**Finding the share of Ga replaced by Al for a set density in ZnGa4CdO8 (F-43m)**

At which share of Ga replaced by Al does the density of ZnGa4CdO8 (F-43m) come to 6.33 g/cm³, within 0.07 g/cm³? Calculations with PBEsol+U in VASP 6.6.1 answer this. Only the settings 0, 25, 50, 75 and 100 % are available for this search.

The initial setting is 100 %, and the result is 4.92 g/cm³. The first result, from a setting at the end of the range, lies below the target. The remaining settings all lie on one side, and the search picks 75 % from them. This run returns 5.31 g/cm³.

A linear estimate from the last two runs puts the target near 10 %. The run at 0 %, the closest setting available, gives 6.36 g/cm³. With this result inside the tolerance, the search concludes after three runs.